## Step by step: matching a target band gap among crystals of space group P3m1 that contain nitrogen

Which of these 11 crystals of space group P3m1 that contain nitrogen has a band gap of 1.63 eV, to within 0.10 eV? To find out, we calculate the band gap for one candidate at a time, using mBJ in VASP. These calculations did not relax the structures themselves. The structures had already been relaxed with r2SCAN. The following table gives the mean atomic mass of each candidate. These values are known before the search begins.

```
candidate  mean atomic mass (u)
Al2GaB3N6                 20.01
Ga2InBN4                  40.14
ScAlBN3                   20.79
Al2InBN4                  29.45
YScInN3                   48.45
YScGaN3                   40.93
AlB2N3                    15.10
YScAlN3                   33.81
YAlBN3                    28.12
ScAlB2N4                  18.70
Sc2InBN4                  33.95
```

Earlier results for crystals of space group P3m1 that contain nitrogen show that those with a higher mean atomic mass mostly have a smaller band gap. We can use this to guide our choice among the candidates. The first candidate is ScAlBN3. Its band gap comes out as 3.78 eV. To bring the value down, a crystal with a higher mean atomic mass is needed. Ga2InBN4, with a mean atomic mass of 40.14 u, gives 1.76 eV. If we draw a straight line through the last two results, it reaches the target at a mean atomic mass of roughly 41.39 u. The closest remaining candidate is YScGaN3 (40.93 u), which gives 1.72 eV. Because this result is within the tolerance, this crystal is the one we were looking for.